Here the pressure serves as the setting to be tuned. The goal is a density of 7.26 g/cm³ for CeO2 (fluorite), within 0.02 g/cm³, as calculated with r2SCAN in GPAW 26.7.0. The search is restricted to 0, 2.5, 5 and 10 GPa, since runs are possible at these settings alone.

The initial setting is 0 GPa. It gives 7.08 g/cm³. It is known that pressure raises the density. With the current value too low, this fixes the side on which the next setting lies. The run at 2.5 GPa gave 7.17 g/cm³. Drawing a straight line through the last two points places the target near 5.0 GPa. At 5 GPa, the nearest setting, the result is 7.26 g/cm³. The target was 7.26 g/cm³, and this result lies within the tolerance. The search therefore ends.

For reference, the following table gathers the runs in their original order.

```
pressure (GPa)  density (g/cm³)
0                          7.08
2.5                        7.17
5                          7.26
```